**Selecting from crystals of space group Cc by minimum direct gap**

Calculations with HSE06@PBE in GPAW 26.7.0 are run on 11 crystals of space group Cc in turn. The aim is a minimum direct gap of 2.258 eV. The tolerance is 0.100 eV. The crystal structures were relaxed beforehand with r2SCAN.

Each candidate's mean atomic mass is available before the search starts. The values are as follows.

```
candidate  mean atomic mass (u)
SiO2                       20.0
Ge2SiN4                    32.8
ZnSiAsP                    49.8
MgZn3O4                    35.6
ZnInSiN3                   41.7
ZnSnAsP                    72.5
WSnO5                      54.6
SiGeSnO6                   35.0
AlB2N3                     15.1
AgHgPS3                    72.6
AgHgBiS3                  102.3
```

Among crystals of space group Cc, a higher mean atomic mass mostly goes with a smaller minimum direct gap. The search uses this to choose the next candidate.

1. Candidate one is SiO2. It yields 7.532 eV.
2. The result lies above the target. The search moves to a higher mean atomic mass. The next candidate is AgHgBiS3, with 102.3 u. It yields 2.322 eV.

This crystal meets the tolerance. The search among candidates is complete.